For Mg2Cd2TeSe3 (P3m1), the question is which thickness of a film with (11-20) faces gives a mean nearest-neighbour distance of 2.617 Å, within 0.002 Å. Calculations with PBE, run in the unnamed plane-wave code, are used to answer it. The data set covers the settings 4.4, 6.6, 8.8 and 11 Å and no others.

The search starts at 8.8 Å, and the value there is 2.606 Å. Too low so far. A second point is needed to see the direction, and the run at 4.4 Å gives 2.581 Å.

The direction was wrong. A run on the opposite side, at 11 Å, gives 2.616 Å. This is close enough to 2.617 Å to stop, after three runs in total.